### Nb (bcc): setting the mean nearest-neighbour distance by pressure

We look for the pressure that gives Nb (bcc) a mean nearest-neighbour distance of 2.815 Å, to within 0.003 Å. Each run is a PBE calculation in SIESTA. We may pick from 0, 3, 6 and 12 GPa. No other setting can be run.

The search begins at 0 GPa, with a result of 2.872 Å. We know that pressure usually brings the atoms closer together. The current value is too high. This points to 6 GPa as the next setting. The result is 2.841 Å. The linear estimate from the last two runs is 11.0 GPa. Nearest to that is 12 GPa, which gives 2.814 Å. That is close enough to 2.815 Å. The search stops after three runs.